The question was at which share of Mo replaced by Cr the density of WMoN2 (R3) reaches 12.96 g/cm³, to within 0.04 g/cm³. I've tried to answer it with PBEsol calculations in the unnamed plane-wave code. Bear in mind that the only settings available for runs are 0, 33.3, 66.7 and 100 %.

At 66.7 %, the starting point, the result was 12.43 g/cm³.

That is below the target. To see which way the value moves, a second run was needed, and at 100 % it gave 12.19 g/cm³.

Moving that way made matters worse, so the next run was on the other side, at 33.3 %, and it came out at 12.70 g/cm³.

Still short of the target, though heading the right way, so I pushed on to 0 % and got 12.97 g/cm³.

That falls within the tolerance, so no further runs were needed.